Finding the biaxial strain in the (0001) plane that gives SiO2 (P6_322) a chosen density

The question is which biaxial strain in the (0001) plane brings the density of SiO2 (P6_322) to 2.034 g/cm³, within 0.009 g/cm³. Calculations with PBEsol in Quantum ESPRESSO answer it. Runs are possible only at -1.2, 0, +1.2 and +2.4 %.

The search starts at 0 %. The result is 2.093 g/cm³.

The value so far is too high. It is known that stretching a crystal usually lowers its density. This points to +2.4 %. The run there gave 2.006 g/cm³.

The linear estimate from the last two runs is about +1.6 %. The closest setting on offer is +1.2 %. The result is 2.050 g/cm³.

The search finds no suitable setting. +1.2 % and +2.4 % are adjacent, and 2.034 g/cm³ lies between their results. Both miss the tolerance. The best of the two is +1.2 %, at 2.050 g/cm³. A linear estimate places the target at about +1.6 %.